Which of 14 crystals of space group I-42m has a mean nearest-neighbour distance of 2.16 Å, within 0.03 Å? Candidates are calculated one at a time with PET-OMat-S in UPET 0.3.1. The table gives the known mean atomic mass for every candidate.

```json
[
  {"candidate": "ZrZnAg2Se4", "mean atomic mass (u)": 86.0},
  {"candidate": "ZnCu2GeTe4", "mean atomic mass (u)": 96.9},
  {"candidate": "GaCd2AgSe4", "mean atomic mass (u)": 89.8},
  {"candidate": "Al2GaInSb4", "mean atomic mass (u)": 90.7},
  {"candidate": "Cu2ZnSnSe4", "mean atomic mass (u)": 78.4},
  {"candidate": "Cd2GeSnAs4", "mean atomic mass (u)": 89.5},
  {"candidate": "Li2GePbS4", "mean atomic mass (u)": 52.7},
  {"candidate": "Ga4As3N", "mean atomic mass (u)": 64.7},
  {"candidate": "InCd2AgSe4", "mean atomic mass (u)": 95.4},
  {"candidate": "Al4CSN2", "mean atomic mass (u)": 22.5},
  {"candidate": "Be3CdO4", "mean atomic mass (u)": 25.4},
  {"candidate": "Mn2Fe2Ni7Pt5", "mean atomic mass (u)": 100.5},
  {"candidate": "GaAl3As4", "mean atomic mass (u)": 56.3},
  {"candidate": "CdCu2GeTe4", "mean atomic mass (u)": 102.8}
]
```

Earlier results for crystals of space group I-42m show that those with a higher mean atomic mass mostly have a larger mean nearest-neighbour distance. This guides the choice among the candidates.

The first candidate is ZnCu2GeTe4, with a mean nearest-neighbour distance of 2.60 Å. Too high a result calls for a lower mean atomic mass. The candidate Li2GePbS4, at 52.7 u, gives 2.40 Å. The value lies above the target. The next choice is Be3CdO4, with a lower mean atomic mass of 25.4 u. It gives 1.75 Å. By the search rule and the results so far, the wanted crystal should have a mean atomic mass from 25.4 u to 52.7 u. Among the untried candidates, none has a mean atomic mass in this range. The search therefore ends here. The closest result is 2.40 Å, obtained for Li2GePbS4.